Calculations with LDA in VASP 6.6.1 are used to find out at which biaxial strain in the (0001) plane the density of GeSn (P3m1) equals 5.55 g/cm³, to within 0.02 g/cm³. No run can be made at settings other than -2, -1, 0, +1 and +2 %.

A first run is made at −1 %. It gives 5.72 g/cm³. Because stretching a crystal usually lowers its density, and the value so far is too high, the workflow moves to 0 %. This run gives 5.64 g/cm³. A linear estimate from the last two results places the target near +1.1 %. The next run is therefore at +1 %, the closest setting available, and it gives 5.55 g/cm³. That is close enough to the target of 5.55 g/cm³, and the search stops after three runs.